Setting the biaxial strain in the (0001) plane to hit a target mean nearest-neighbour distance for SnS2 (CdI2 type)

I looked for the biaxial strain in the (0001) plane at which SnS2 (CdI2 type) has a mean nearest-neighbour distance of 2.5771 Å, within 0.0020 Å. The runs used PET-OMat-S+D3(BJ) in UPET. We can only run it at -2.4, -1.6, -0.8 and 0 %.

The starting point was 0 %, which gave 2.5825 Å.

The value is too high. From physics, stretching a crystal usually moves its atoms apart. So the next run uses -0.8 %. The result is 2.5740 Å. Neither -0.8 % nor 0 % is within the tolerance, though 2.5771 Å lies between their results. They are neighbours, so nothing is left to try. The nearer one is -0.8 %, at 2.5740 Å. A linear estimate gives about -0.51 %.